This search looks for the biaxial strain in the (001) plane giving Cu2ZnSnS4 (I-4) a volume per atom of 19.29 Å³, with a tolerance of 0.02 Å³. Each run is a PBEsol calculation in VASP. Worth bearing in mind that runs are limited to -1, 0, +1 and +2 %.

Starting at 0 %, the result is 19.44 Å³. Because stretching a crystal usually gives it more volume, and the current value is too high, -1 % is the setting to try next. It gives 19.30 Å³. That is within the tolerance of the target, so the search stops here after two runs.